Biaxial strain in the (001) plane needed for a chosen volume per atom in TaNb4N5 (Amm2)

At which biaxial strain in the (001) plane does the volume per atom of TaNb4N5 (Amm2) reach 10.84 Å³, within 0.03 Å³? We answer this with PBEsol calculations in VASP. The available settings are -1.6, -0.8, 0, +0.8 and +1.6 %. No other settings can be run.

At −0.8 %, the first run gives 10.53 Å³.

Because stretching a crystal usually gives it more volume, a result that is too low calls for a move toward 0 %. That run gives 10.65 Å³.

The linear estimate is about +1.27 %. We use +1.6 %, the nearest setting, and obtain 10.89 Å³.

The results at 0 % and +1.6 % bracket the target. The run at +0.8 %, in between, gives 10.76 Å³.

Neighbouring settings +0.8 % and +1.6 % bracket the target of 10.84 Å³. Neither result is close enough. The nearer one is +1.6 %, with 10.89 Å³. A straight line between them meets the target at about +1.29 %.

All runs described above are listed here in order.

| strain (%) | volume per atom (Å³) |
|---|---|
| −0.8 | 10.53 |
| 0 | 10.65 |
| 1.6 | 10.89 |
| 0.8 | 10.76 |